### The mean nearest-neighbour distance of MgHgTe2 (I-42d) as a function of pressure

We look for the pressure at which the mean nearest-neighbour distance of MgHgTe2 (I-42d) reaches 2.783 Å, within 0.003 Å, using r2SCAN in VASP 6.6.1. We can run at 0, 1, 2 and 3 GPa only.

The first run, at 2 GPa, gives 2.763 Å.

So far the result is too low. Given that pressure usually brings the atoms closer together, 1 GPa is the natural next step, and it gives 2.784 Å. This lies within the tolerance of the target, so the search ends after two runs.